## Strain along [010] under uniaxial stress required for a target effective hole mass in W3MoSe6S2 (Pm)

Sought: the strain along [010] under uniaxial stress that gives W3MoSe6S2 (Pm) an effective hole mass of 0.822 mₑ ± 0.005 mₑ. Method: PBE+D3(BJ). Program: GPAW. Calculations are available only at 0, +1.5, +3 and +4.5 %.

At +1.5 %, the calculation yields 0.791 mₑ. Too low, and with a single point the direction is undetermined. A second run at 0 % yields 0.825 mₑ. The deviation from the target 0.822 mₑ is within the tolerance, so the search stops here. An interpolated estimate of the setting for exactly 0.822 mₑ is +0.13 %.